# Target volume per atom of CaSnB2O6 (R-3) and the biaxial strain in the (10-10) plane that yields it

The aim is to find the biaxial strain in the (10-10) plane that brings the volume per atom of CaSnB2O6 (R-3) to 11.19 Å³, within 0.01 Å³. We answer this with PBE in VASP 6.6.1. The available settings are limited to -1.5, -1, -0.5 and 0 %.

The first run, at 0 %, gives 11.42 Å³. The current value is too high. Since stretching a crystal usually gives it more volume, the next run uses -1 % and gives 11.27 Å³. The last two runs define a straight line that meets the target at about -1.53 %. We therefore calculate at -1.5 %, the nearest option, which gives 11.19 Å³. The search therefore ends after three runs, since the result falls within the tolerance.